Finding the strain along [11-20] under uniaxial stress that gives MgZnSe2 (P3m1) a chosen minimum direct gap

At which strain along [11-20] under uniaxial stress does the minimum direct gap of MgZnSe2 (P3m1) reach 1.66 eV, within 0.01 eV? This section answers the question with RPBE+D3 calculations in GPAW. For the structure relaxation, PBE was used, which is not the method behind the values shown here. The set of allowed settings is limited to 0, +0.75, +1.5 and +2.25 %.

We start at +0.75 %. This gives 1.69 eV.

The result lies too high. One point alone does not show the trend, so we add a run at +2.25 %, which yields 1.63 eV.

If we draw a straight line through the last two results, it meets the target at roughly +1.50 %. We use the closest setting, +1.5 %, and obtain 1.66 eV.

This meets the tolerance, and the search finishes.